The task is to find, among 11 films that contain gallium, one with a band gap of 0.44 eV within 0.08 eV. Each candidate is calculated in turn with LDA in VASP 6.6.1. Earlier calculations give the following values of mean nearest-neighbour distance for the candidates.

```
candidate             crystal structure                     film  mean nearest-neighbour distance (Å)
Al2Ga2In2As5N(11-20)                  –    8 Å, N at the surface                               2.2783
GaAs(10-10)                    wurtzite                    3.4 Å                               2.3825
GaInTe2(11-20)                     R-3m                    8.3 Å                               2.7749
Ga3As2N(11-20)                     P3m1                    3.7 Å                               2.1103
Al2Ga3N5(110)                         –   8 Å, Al at the surface                               1.8580
GaSb(110)                   zinc blende                    8.6 Å                               2.6136
GaTlSe2(100)                     I4/mcm                   11.7 Å                               2.6017
GaIn2Ni2(0001)                        –  10 Å, Ga at the surface                               2.4927
GaCuSe2(110)                      I-42d                    3.9 Å                               2.3199
Ga4BiSbP2(11-20)                      –   8 Å, Bi at the surface                               2.4051
LiGaO2(11-20)                      R-3m                    8.7 Å                               1.9283
```

Since earlier results for films that contain gallium mostly pair a larger mean nearest-neighbour distance with a smaller band gap, this trend directs the search.

First comes GaAs(10-10). Its band gap is 1.74 eV. To bring the value down, GaInTe2(11-20) is taken next, since its mean nearest-neighbour distance is larger (2.7749 Å). The result is 0.00 eV. From the last two results, a linear estimate points to a mean nearest-neighbour distance of about 2.6757 Å. Of the remaining crystals, GaSb(110), at 2.6136 Å, is nearest. It gives 0.45 eV. That matches the target of 0.44 eV, and the search stops after three runs.